A target minimum direct gap among crystals that contain arsenic

Among 10 crystals that contain arsenic, one with a minimum direct gap of 2.9 eV, within 0.1 eV, is sought. Candidates are calculated one at a time with rSCAN in GPAW 26.7.0. The table gives the mean atomic mass, already known, for every candidate.

```
candidate           mean atomic mass (u)
Al2Ga2Sb2AsP (Pm)                   67.9
In4As3P (Amm2)                      89.4
Al2AsP (P-4m2)                      40.0
GaIn2AsP2 (P3m1)                    72.7
B3AsP2 (P3m1)                       28.2
Ga3AsP2 (P3m1)                      57.7
Al2Ga2AsP3 (Pm)                     45.2
Al3AsP2 (P3m1)                      36.3
AlAs (zinc blende)                  51.0
In3AsP2 (P3m1)                      80.2
```

Among crystals that contain arsenic, a higher mean atomic mass mostly goes with a smaller minimum direct gap, according to earlier results. The choice of candidate follows this.

The first calculation, for Al2Ga2Sb2AsP, gives 0.2 eV.

That lies below the target. Choosing a lower mean atomic mass leads to B3AsP2, at 28.2 u, which gives 2.9 eV.

Its result matches the target of 2.9 eV within the tolerance, and the search stops after two runs.